ZrHfO4 (P-4m2): setting the density by way of the strain along [110] under uniaxial stress

The question here is at which strain along [110] under uniaxial stress the density of ZrHfO4 (P-4m2) reaches 8.05 g/cm³, within 0.01 g/cm³, and we answer it with PBE calculations in VASP. We're limited here, because the only settings available for a run are 0, +1.2, +2.4 and +3.6 %.

The first run is at 0 %, and it comes out at 8.11 g/cm³. The value so far is too high, and since stretching a crystal usually lowers its density, the next setting to try is +2.4 %, which gives 7.99 g/cm³. Drawing a straight line through the last two points puts the target near +1.2 %, so we go to +1.2 %, the closest available setting, and get 8.05 g/cm³. So we have hit the target of 8.05 g/cm³ within the tolerance, and it took three runs in total.